Choice of share of Sc replaced by Al to reach a specified volume per atom for YSc4N5 (C2/m)

This section determines, by PET-OMat-S calculations in UPET 0.3.1, the share of Sc replaced by Al that brings the volume per atom of YSc4N5 (C2/m) to 10.439 Å³ with a tolerance of 0.100 Å³. It should be borne in mind that the workflow permits runs at 0, 25, 50, 75 and 100 % alone.

Run one is made at 25 % and gives 11.688 Å³.

That is too high, but which way to go is not yet known from one run. A trial at 75 % gives 10.465 Å³. The target is reached to within tolerance, and the search ends.